The task is to find the biaxial strain in the (0001) plane at which TaWSe2S2 (P3m1) has a mean nearest-neighbour distance of 2.4679 Å, within 0.0010 Å. Calculations with r2SCAN+rVV10 in the unnamed plane-wave code provide the answer. Only the settings -1.5, -0.75, 0, +0.75 and +1.5 % are available for runs.

A first calculation at +1.5 % gives 2.4905 Å. The current value is too high. From physics we know that stretching a crystal usually moves its atoms apart, so 0 % is the sensible next choice. It yields 2.4788 Å. A straight line through the last two runs reaches the target at about -1.40 %. The nearest available setting is -1.5 %, which gives 2.4679 Å. That meets the target within the tolerance. The search ends here, after three runs.